### Matching a required minimum optical phonon frequency among crystals that contain arsenic

Among 11 crystals that contain arsenic, one with a minimum optical phonon frequency of 137 cm⁻¹ to within 4 cm⁻¹ is sought. Each candidate in turn is calculated with PBE in VASP. From earlier calculations, the bulk moduli of the candidates are as follows.

```
candidate    structure  bulk modulus (GPa)
Ru2AsP          Pmc2_1               166.1
Al4GaAs5           R3m                66.1
GaIn4As5          Imm2                50.2
Ga3In3AsP5        P3m1                62.8
Ga5Sb4As          Imm2                47.2
Zr2Co2SbAs         R3m               142.3
Al4As3P             Cm                71.0
In4SbAsP2         Amm2                49.1
Al3GaSb2As2       Fmm2                55.7
Mo2AsP          Pmc2_1               180.2
MnAs2O6          P-31m               135.1
```

For crystals that contain arsenic, previous results indicate that the minimum optical phonon frequency is mostly higher where the bulk modulus is higher. The search uses this to select candidates. The first candidate is GaIn4As5, whose minimum optical phonon frequency comes out as 43 cm⁻¹. To raise the value, a crystal with a higher bulk modulus is needed. Ru2AsP, with 166.1 GPa, gives 95 cm⁻¹. This is too low, so a crystal with a higher bulk modulus comes next: Mo2AsP, with a bulk modulus of 180.2 GPa. It gives 135 cm⁻¹. This crystal meets the target, and the search ends after three runs.